## The mean nearest-neighbour distance of Ga3As2P (P6_3mc) as a function of biaxial strain in the (10-10) plane

Using Quantum ESPRESSO with PBEsol, we search for the biaxial strain in the (10-10) plane giving Ga3As2P (P6_3mc) a mean nearest-neighbour distance of 2.4084 Å, within 0.0010 Å. Only the settings -0.8, 0, +0.8 and +1.6 % are available for runs.

A first run at 0 % returns 2.4017 Å. It is known that stretching a crystal usually moves its atoms apart. As the current value is too low, the search moves to +0.8 % and obtains 2.4082 Å. This lies within the tolerance of the target, so the search ends after two runs.